Minimum direct gap as the selection criterion among crystals of space group Cmc2_1

This search looked for a minimum direct gap of 2.68 eV, within 0.06 eV, among 8 crystals of space group Cmc2_1. The minimum direct gap was computed candidate by candidate with HSE06@PBE in GPAW. The crystal structures had been relaxed with PBEsol before these calculations.

Known values of the mean atomic mass for the candidates were as follows.

\begin{tabular}{lr}
\hline
candidate & mean atomic mass (u) \\
\hline
Ag5SbS4 & 78.94 \\
RbKS3 & 44.15 \\
ZnGeO2 & 42.50 \\
Ba2CaAs2 & 92.92 \\
Ba2PbAs2 & 126.34 \\
Rb2Se3 & 81.57 \\
K2Se3 & 63.02 \\
Cs2Se3 & 100.55 \\
\hline
\end{tabular}

The choice of candidates followed a trend seen in earlier results for crystals of space group Cmc2_1: where the mean atomic mass was higher, the minimum direct gap was mostly smaller. First, Rb2Se3 was calculated. Its minimum direct gap came out as 1.46 eV. Since the value fell short of the target, ZnGeO2 was chosen for its lower mean atomic mass of 42.50 u. Its result was 3.11 eV. From the last two points, a straight line gave about 52.68 u for the mean atomic mass at the target. RbKS3, with 44.15 u, was nearest among those left and gave 2.45 eV. Search outcome: no match after three runs. Expected mean atomic mass of the wanted crystal, from the data and the search rule: 42.50 u to 44.15 u. Untried candidates in that range: none. Closest result: RbKS3, 2.45 eV.